Our goal is an effective electron mass of 0.06 mₑ, within 0.01 mₑ, among 10 crystals that contain arsenic. We run LAK in VASP on one candidate at a time.

For each candidate, the band gap is known from previous calculations:

```
candidate          band gap (eV)
Al4SbAs3 (P-43m)            1.42
In5AsP4 (I-4m2)             1.07
In4SbAsP2 (P-42m)           0.34
GaAlAs2 (P3m1)              1.61
Ga4SbAs2P (P-42m)           0.66
Al3SbAsP (P3m1)             1.12
Al3Sb2As (P3m1)             0.93
Al2SbAs (P-4m2)             1.32
Al4As3P (P-43m)             2.10
AlInAs2 (P-4m2)             1.35
```

We can use a trend from earlier results here. For crystals that contain arsenic, those with a larger band gap mostly also have a larger effective electron mass.

The search begins with Al3SbAsP. Its effective electron mass is 0.37 mₑ. The value is above the target, so we go to a smaller band gap. In4SbAsP2, with 0.34 eV, gives 0.04 mₑ. The value is below the target, so we go to a larger band gap. Ga4SbAs2P, with 0.66 eV, gives 0.06 mₑ. Its value is close enough to 0.06 mₑ, which makes it the crystal we wanted. The search took three runs.